The transverse strain of SiPbS3 (R3c) as a function of strain along [0001] under uniaxial stress

Target: a transverse strain of -0.5 % for SiPbS3 (R3c), within 0.1 %. Setting: strain along [0001] under uniaxial stress. Method: PBEsol in GPAW. Calculations are available only at -2, -1, +1 and +2 %.

We start at -1 %. This gives 0.2 %.

The value so far is too high. Since a crystal that is stretched in one direction usually shrinks across it, the next run uses +1 %. It gives -0.2 %.

Drawing a straight line through the last two results points to about +2.5 %. At the nearest setting, +2 %, the result is -0.5 %.

The result lies within the tolerance. The search ends after three runs.